**Finding a prescribed minimum direct gap within crystals that contain indium**

We look among 12 crystals that contain indium for one with a minimum direct gap of 0.7 eV, within 0.1 eV. The candidates are calculated one after the other with BLYP, using SIESTA 5.4.2. The calculations use structures that had previously been relaxed with PBEsol. The candidates, with their known mean atomic mass, are listed in the following table.

| candidate | structure | mean atomic mass (u) |
|---|---|---|
| In2CdSe4 | spinel | 94 |
| AlGaIn2S6 | P-6m2 | 52 |
| Sc3In2N5 | I4/mmm | 43 |
| Ga3InAs2P2 | Pmm2 | 67 |
| AlInO3 | R32 | 38 |
| Y2GaInO6 | P-6m2 | 46 |
| Al3InO6 | Cm | 29 |
| AlGaIn2O6 | P-6m2 | 42 |
| ScInO3 | R32 | 42 |
| YSc3In3N7 | R3m | 48 |
| MgZnIn4O8 | F-43m | 48 |
| ScAlInN3 | P3m1 | 38 |

Since earlier results for crystals that contain indium show the minimum direct gap mostly to be smaller when the mean atomic mass is higher, the candidates are chosen with this in mind.

For the first candidate, ScAlInN3, the minimum direct gap comes out at 1.3 eV.

Since the value exceeds the target, the next candidate should have a higher mean atomic mass. This is Y2GaInO6, at 46 u, which yields 2.7 eV.

With Y2GaInO6 the value moved in the wrong direction, which shows that mean atomic mass does not decide everything. The search continues. Since the value exceeds the target, the next candidate should have a higher mean atomic mass. This is In2CdSe4, at 94 u, which yields 0.3 eV.

That is too low, so the next candidate is a crystal with a lower mean atomic mass: Ga3InAs2P2, whose mean atomic mass is 67 u. It gives 0.7 eV.

This crystal is therefore the one we were looking for, and no further candidates need checking.